**Tuning the lattice parameter b of CoNiAsP (Pmm2) by pressure**

The lattice parameter b of CoNiAsP (Pmm2) is to be brought to 4.855 Å, within 0.006 Å, by choosing the pressure. The calculations use VASP 6.6.1 with PBEsol. Calculations can be done at 0, 4, 8 and 16 GPa and at no other setting.

Starting at 0 GPa, the result is 4.906 Å. It is known that pressure usually shortens the lattice parameters. With the current value too high, the search continues at 4 GPa, which yields 4.873 Å.

A linear estimate from the last two runs puts the target at about 6.2 GPa. The nearest available setting, 8 GPa, gives 4.843 Å. No available setting meets the target. The target of 4.855 Å falls between the results of the neighbours 4 GPa and 8 GPa, neither of which is close enough, and the nearer one is 8 GPa at 4.843 Å. Linear interpolation places the target at about 6.4 GPa.